We're looking among 13 crystals that contain selenium for one with a minimum direct gap of 0.44 eV, give or take 0.10 eV. Each candidate is calculated with LDA in SIESTA, one after the other.

What we already know for every candidate is the mean atomic mass, listed here.

| candidate | structure | mean atomic mass (u) |
|---|---|---|
| Zn4CdSe2S3 | R3m | 62.8 |
| Mg2PbTe2Se | Imm2 | 98.3 |
| Cd4HgSe5 | Imm2 | 104.5 |
| Mg6SeS5 | P3m1 | 32.1 |
| Ge4Te3Se | C2/m | 94.0 |
| Mg2Cd4Te3Se3 | P3m1 | 93.2 |
| Li2H2SeO | Pm | 18.5 |
| Pb4Te2SeS | R3m | 149.4 |
| SnSeS | P2_1/m | 76.6 |
| Mg3Te2Se | P3m1 | 67.8 |
| Ga3InSe3S | P3m1 | 74.1 |
| Mg5TeSe2S2 | R3m | 47.1 |
| BePbSeS | P3m1 | 81.8 |

The choice is guided by earlier results for crystals that contain selenium, in which a higher mean atomic mass mostly came with a smaller minimum direct gap. So we try Li2H2SeO first, and the minimum direct gap is 2.69 eV. Too high. We go to a higher mean atomic mass and take Mg2PbTe2Se, whose mean atomic mass is 98.3 u. That gives 1.65 eV. The value is above the target, so we move to Pb4Te2SeS, with its higher mean atomic mass of 149.4 u. It gives 0.47 eV. This is close enough to the target of 0.44 eV, so the search can stop with this crystal.